At which biaxial strain in its plane does MoBr2O2 (single layer) reach a minimum direct gap of 2.799 eV, to within 0.010 eV? This is settled by HSE06@PBE calculations run in GPAW 26.7.0. Relaxation of the structures was done separately, with PBE, ahead of these runs. Runs can be done at -0.5, 0, +0.5 and +1 % only.

The search starts at +1 %, which gives 2.891 eV. With the starting run at the edge of the range and its value too high, all remaining candidates lie on one side. Result for 0 %: 2.714 eV.

Fitting a straight line to the last pair of runs points to about +0.48 %. At +0.5 %, the nearest setting on offer, the result is 2.805 eV. Close enough to 2.799 eV. Done after three runs.

For reference, here are the runs above in the sequence they were carried out.

```
strain (%)  minimum direct gap (eV)
1                             2.891
0                             2.714
0.5                           2.805
```